The aim is to find the number of layers at which the ionisation energy of CdH2O2 (P-3m1) reaches 5.557 eV, within 0.008 eV. This is determined by calculations with HSE06@PBE in GPAW. All structures were relaxed beforehand with r2SCAN+D3(BJ), and these geometries were kept for the present calculations. Runs can be carried out at 1, 2, 3 and 4 layers and at no other settings.

The first run, at 3 layers, gave 5.577 eV. As the result lies above the target and the trend is not yet known, a second point was calculated at 1 layer, with the result 5.732 eV. The last step went the wrong way, so the next run was placed on the other side, at 4 layers. It gave 5.557 eV. This lies within the tolerance, and the search was completed.